### Finding a chosen density of states near the Fermi level among crystals that contain titanium

Goal: among 10 crystals that contain titanium, find one with a density of states near the Fermi level of 1.08 states/eV per atom (tolerance 0.03 states/eV per atom). Each candidate is calculated separately in the unnamed plane-wave code at the r2SCAN+SOC level.

From previous calculations, the volume per atom of each candidate is listed below.

| candidate | volume per atom (Å³) |
|---|---|
| Ti2Pd3WGe3 (Amm2) | 15.38 |
| Ti2TaW5 (I4/mmm) | 16.07 |
| HfTi4N4 (I4/m) | 10.95 |
| ZrTi3N4 (Cmmm) | 10.17 |
| TiMoN (Imma) | 11.98 |
| Ti2AlC (R-3m) | 13.93 |
| TiMo (Cmmm) | 15.81 |
| TiN (rock salt) | 9.48 |
| TiZnAg2 (Heusler) | 16.06 |
| TiNb2SiC4 (P3m1) | 12.93 |

Among crystals that contain titanium, a larger volume per atom mostly goes with a higher density of states near the Fermi level, according to earlier results. The choice follows this.

Beginning with TiZnAg2 gives 0.47 states/eV per atom.

The result lies below the target. The next candidate therefore has a larger volume per atom: Ti2TaW5, at 16.07 Å³, which gives 1.06 states/eV per atom.

That matches. Search done after two runs.